### The share of Au replaced by Rh at which Au (fcc) reaches a target volume per atom

We look for the share of Au replaced by Rh that brings the volume per atom of Au (fcc) to 17.2 Å³ within 0.2 Å³, using r2SCAN in VASP 6.6.1. Runs are possible at 0, 25, 50, 75 and 100 %, and at no other setting.

A first run at 0 % returns 17.6 Å³. The run at the extreme setting returns a value above the target. This leaves settings on one side only, and the next candidate there is 25 %. It yields 16.6 Å³. The target 17.2 Å³ lies between the results for 0 % and 25 %, which are neighbouring settings, but neither result falls within the tolerance. The closest is 0 %, with 17.6 Å³. A straight line between the two results reaches the target at about 10 %.